We searched 13 crystals that contain magnesium for one with a minimum direct gap of 4.1 eV, to within 0.1 eV. Candidates were calculated one after the other with G0W0@LDA in ABINIT. The geometries entering these calculations come from a prior relaxation with PBEsol. Before the search, the mean atomic mass of each candidate was already available. It is listed below.

| candidate | structure | mean atomic mass (u) |
|---|---|---|
| MgTe | rock salt | 75.95 |
| CaMg2As2 | P-3m1 | 47.71 |
| Mg3SbP | P3m1 | 45.13 |
| Mg2TeS | P3m1 | 52.07 |
| CaMg2Bi2 | P-3m1 | 101.33 |
| CsKMgTe2 | P-4m2 | 90.30 |
| MgHgSe2 | P3m1 | 95.71 |
| KNaMg2As2 | P4mm | 43.42 |
| MgCd2S3 | P3m1 | 57.55 |
| KMgBi | P4/nmm | 90.79 |
| Mg3Sb2 | P-3m1 | 63.29 |
| KMgF3 | cubic perovskite | 24.08 |
| Mg2SeS | P-4m2 | 39.91 |

Earlier results for crystals that contain magnesium show that those with a higher mean atomic mass mostly have a smaller minimum direct gap. We use this to guide the choice of candidates.

We started with CsKMgTe2, which gives 2.6 eV. Too low a value calls for a lower mean atomic mass. The next candidate is MgTe, at 75.95 u, and it gives 3.2 eV. Fitting a straight line to the last two results gives a mean atomic mass of about 54.43 u for the target. The next candidate is Mg2TeS (52.07 u), the nearest one remaining, which gives 2.6 eV. The rule of thumb fails for Mg2TeS, whose result lies further from the target. The mean atomic mass alone does not determine the outcome, so we proceed with further candidates. Since the result is too low, we moved to a lower mean atomic mass and calculated Mg2SeS (39.91 u), obtaining 4.1 eV. The search is complete: this is the crystal being looked for.